We look among 8 crystals of two elements for one whose density equals 4.919 g/cm³ to within 0.100 g/cm³. Each candidate in turn receives an LDA calculation in SIESTA 5.4.2. Before any calculation, we have the mean atomic mass of every candidate, as follows.

| candidate | mean atomic mass (u) |
|---|---|
| CdS (zinc blende) | 72 |
| AlNi (NiAs type) | 43 |
| IrBi2 (P2_1/c) | 203 |
| HfTe2 (P6_3/mmc) | 145 |
| Co3N4 (Fd-3m) | 33 |
| MoB2 (P6/mmm) | 39 |
| PbS2 (I4/mcm) | 90 |
| V2B (CdI2 type) | 38 |

Among crystals of two elements, a higher mean atomic mass mostly goes with a higher density, as earlier results show. The search uses this relation to choose its candidates.

We take HfTe2 first and obtain a density of 8.415 g/cm³. The value lies above the target. We therefore choose CdS, with a lower mean atomic mass of 72 u, and obtain 4.981 g/cm³. The crystal therefore satisfies the condition, and the search stops here.